# Selection of a crystal with a chosen maximum zone-centre phonon frequency without LO shift from crystals that contain bismuth

The goal is a crystal with a maximum zone-centre phonon frequency without LO shift of 636 cm⁻¹, within 30 cm⁻¹, from among 16 crystals that contain bismuth. Each candidate is computed separately using PBEsol in the unnamed code. Known values of mean atomic mass for the candidates are listed below.

| candidate | structure | mean atomic mass (u) |
|---|---|---|
| AlBiO3 | P6_3/mmc | 56.79 |
| NiCu2Bi | Heusler | 98.69 |
| InBi2N3 | P-3m1 | 95.80 |
| BiO2 | C2/c | 80.33 |
| Al2InBiAs2 | P3m1 | 87.93 |
| Ca2TaBiO6 | Pmm2 | 56.61 |
| Al4GaBiAs4 | R3m | 68.63 |
| ScBi | rock salt | 126.97 |
| Lu2BiP | P4/nmm | 147.47 |
| GaIn3BiAs3 | Amm2 | 105.99 |
| Bi2SeCl2O | P-4m2 | 97.31 |
| Tl3BiSe3 | R3m | 151.29 |
| GaIn2Bi3 | I-4m2 | 154.38 |
| TaBiSe4 | Cmmm | 117.64 |
| Cd2Ag3BiO6 | C2/m | 71.12 |
| Ga4CdBi4S | R3m | 125.93 |

In earlier results for crystals that contain bismuth, the mean atomic mass and the maximum zone-centre phonon frequency without LO shift mostly move in opposite directions: a higher mean atomic mass comes with a lower maximum zone-centre phonon frequency without LO shift. The search uses this. Starting with Ga4CdBi4S, the result is 302 cm⁻¹. Since the value is too low, the search moves to a lower mean atomic mass. BiO2, with 80.33 u, gives 633 cm⁻¹. This is the crystal sought. The search ends after two runs.